## Finding the pressure that gives Ge3SnSe3S (Pm) a chosen volume per atom

For Ge3SnSe3S (Pm), we look for the pressure that gives a volume per atom of 20.94 Å³, to within 0.08 Å³. Each run is an LDA calculation in SIESTA. Only the settings 0, 1, 2 and 4 GPa are open to calculation, and no values in between can be tried.

We begin at 0 GPa and obtain 22.51 Å³.

So far the value is too high. Physics gives a clear hint here: pressure lowers the volume per atom. Following that hint, we move to 1 GPa and obtain 22.02 Å³.

The last two points, joined by a straight line, reach the target at about 3.2 GPa. At 4 GPa, the nearest setting, the result is 20.89 Å³.

We have our answer: 4 GPa, giving 20.89 Å³. It took three runs to get there.